The aim here is to find the strain along [110] under uniaxial stress at which the volume per atom of Al4SbAsP2 (P-42m) reaches 23.473 Å³ within 0.020 Å³, using PBE+D3 calculations in SIESTA 5.4.2. Runs are available at -3.6, -2.4, -1.2 and 0 % and at no other settings, which means the setting in question can only be one of these.

At 0 %, the first value obtained is 23.611 Å³. It is known that stretching a crystal usually gives it more volume. With the current value too high, this pointed the search toward -2.4 %, and the run there gave 23.315 Å³. Drawing a straight line through the two most recent points puts the target at roughly -1.1 %, and the run at -1.2 %, the nearest available setting, yields 23.465 Å³. That is close enough to 23.473 Å³ to fall within the tolerance, and no further runs were needed.